Search over 10 crystals of space group C2/m that contain sulfur for a minimum direct gap of 1.746 eV, to within 0.060 eV. Calculations: PBE in VASP 6.6.1, one crystal at a time. These calculations use geometries relaxed earlier with PBEsol. Candidates with their known mean atomic mass:

| candidate | mean atomic mass (u) |
|---|---|
| NaLiS2 | 23.5 |
| Pb6Te3Se2S | 151.3 |
| Pb2SeS | 131.4 |
| LiNbS3 | 39.2 |
| Pb6SeS5 | 123.5 |
| Pb4TeSe2S | 143.3 |
| PbSbS2Br | 94.6 |
| Pb2TeS | 143.5 |
| Sr2MgB2S6 | 37.6 |
| CdSbS2Br | 75.6 |

Earlier results for crystals of space group C2/m that contain sulfur show that those with a higher mean atomic mass mostly have a smaller minimum direct gap. Used this to choose the next candidate.

Began with Pb6Te3Se2S and got 0.498 eV.

Result below target. Next candidate LiNbS3, whose mean atomic mass of 39.2 u is lower. It gives 0.577 eV.

Too low, so next a crystal with a lower mean atomic mass: NaLiS2 (mean atomic mass 23.5 u), which gives 1.730 eV.

This is the crystal sought (target 1.746 eV). Search stopped after three runs.